Finding the strain along the line at right angles to a shortest lattice vector under uniaxial stress that gives CdBr2 (single layer) a chosen electron affinity

My aim was to find the strain along the line at right angles to a shortest lattice vector under uniaxial stress for which the electron affinity of CdBr2 (single layer) comes to 3.734 eV with an accuracy of 0.004 eV. I did this with HSE06 in Quantum ESPRESSO 7.5. For the geometry of each crystal I used structures relaxed earlier with r2SCAN. My calculations are limited to the settings -1, 0, +1 and +2 %.

I started at −1 % and got 3.679 eV. I began with the extreme setting, but the value it gave was too low. All remaining settings lay on one side of it. With 0 % I obtained 3.705 eV. I drew a straight line through my last two results, which crosses the target near +1.1 %. The nearest setting available was +1 %, giving 3.733 eV. The result is within the tolerance, which ended the search after three runs.